Among 11 crystals of three elements, a crystal with a density of states near the Fermi level of 0.37 states/eV per atom is sought, with a tolerance of 0.04 states/eV per atom. Each candidate is calculated in turn, using RPBE in the unnamed plane-wave code. The table below gives the known mean atomic mass for every candidate.

```
candidate         mean atomic mass (u)
Mg3GaN (Pm-3m)                      31
NiAg2Ru (P4/mmm)                    94
Ni2AgIr3 (P3m1)                    134
TiAlCu2 (P4/mmm)                    50
Al2CuMo2 (I4mm)                     62
TiAlIr2 (P4/mmm)                   115
Mg3GaC (Pm-3m)                      31
Mg3GaP (Pm-3m)                      35
Co4SiGe (P-6m2)                     56
Ni2Ir3Ru (P3m1)                    133
NiPt2Ru (P4/mmm)                   137
```

The choice of candidates rests on earlier results for crystals of three elements. In these, the density of states near the Fermi level is mostly higher where the mean atomic mass is higher.

1. The first calculation is for Co4SiGe. It yields a density of states near the Fermi level of 1.04 states/eV per atom.
2. The result is above the target. The next candidate, Mg3GaC, has a lower mean atomic mass of 31 u and gives 0.35 states/eV per atom.

This crystal is therefore the one that was sought.